There are 10 carbon interstitials to choose from. We want one with a defect formation energy of -1.023 eV, give or take 0.200 eV. We calculate one candidate at a time with PET-OMAD-S in UPET.

The following table gives the maximum shift of a host atom of every candidate, taken from earlier calculations.

```json
[
  {"candidate": "NbRu6Mo", "crystal structure": "P4/mmm", "defect": "C interstitial, +2% biaxial strain in the (001) plane, cell of 33 atoms", "max. shift of a host atom (Å)": 0.11},
  {"candidate": "Hf2CN", "crystal structure": "C2/m", "defect": "C interstitial, cell of 33 atoms", "max. shift of a host atom (Å)": 1.35},
  {"candidate": "CuIr2S4", "crystal structure": "spinel", "defect": "C interstitial, cell of 29 atoms", "max. shift of a host atom (Å)": 1.36},
  {"candidate": "ZrAl3", "crystal structure": "I4/mmm", "defect": "C interstitial, cell of 41 atoms", "max. shift of a host atom (Å)": 0.16},
  {"candidate": "NbC", "crystal structure": "I4/mmm", "defect": "C interstitial, +1.6% biaxial strain in the (001) plane, cell of 33 atoms", "max. shift of a host atom (Å)": 0.38},
  {"candidate": "TaNbN", "crystal structure": "P3m1", "defect": "C interstitial, cell of 28 atoms", "max. shift of a host atom (Å)": 0.17},
  {"candidate": "WB", "crystal structure": "Cmcm", "defect": "C interstitial, cell of 29 atoms", "max. shift of a host atom (Å)": 0.54},
  {"candidate": "MgAg", "crystal structure": "R-3m", "defect": "C interstitial, cell of 33 atoms", "max. shift of a host atom (Å)": 0.21},
  {"candidate": "Ge7C", "crystal structure": "P-43m", "defect": "C interstitial, cell of 33 atoms", "max. shift of a host atom (Å)": 0.66},
  {"candidate": "ZrHfTiN3", "crystal structure": "P3m1", "defect": "C interstitial, cell of 25 atoms", "max. shift of a host atom (Å)": 1.28}
]
```

I used a trend from earlier results for carbon interstitials. In these, a larger maximum shift of a host atom mostly comes with a higher defect formation energy.

The search begins with the C interstitial in MgAg. Its defect formation energy is 2.639 eV. This is too high. So we pick a crystal with a smaller maximum shift of a host atom: the C interstitial in NbRu6Mo, with 0.11 Å. It gives -0.894 eV. The value is close enough to -1.023 eV. This crystal is the answer.